A search among crystals of space group P3_121 that contain oxygen for a crystal with a given mean nearest-neighbour distance

This protocol describes a search through 12 crystals of space group P3_121 that contain oxygen for a mean nearest-neighbour distance of 1.753 Å, within 0.010 Å. The candidates are calculated one by one with VASP at the r2SCAN level. The table below lists the mean atomic mass of each candidate, which is already known.

| candidate | mean atomic mass (u) |
|---|---|
| BNO4 | 14.80 |
| ZrO2 | 41.07 |
| InPO4 | 34.96 |
| GeO2 | 34.88 |
| InAsO4 | 42.29 |
| SiO2 | 20.03 |
| AlNO4 | 17.50 |
| GaPO4 | 27.45 |
| CO2 | 14.67 |
| GaAsO4 | 34.77 |
| BPO4 | 17.63 |
| AlPO4 | 20.33 |

To guide the choice, we rely on a trend seen in earlier results for crystals of space group P3_121 that contain oxygen: where the mean atomic mass is higher, the mean nearest-neighbour distance is mostly larger as well.

We start with GaAsO4 and obtain a mean nearest-neighbour distance of 1.716 Å.

The result is below the target. We therefore choose a candidate with a higher mean atomic mass, namely InPO4 (34.96 u), and obtain 1.619 Å.

Against expectation, the value for InPO4 moved away from the target. We keep in mind that the mean atomic mass is only a rough guide and carry on. Since we are below the target, we move to a higher mean atomic mass. InAsO4, at 42.29 u, gives 1.756 Å.

The search is complete: this is the crystal we were after, found after three runs.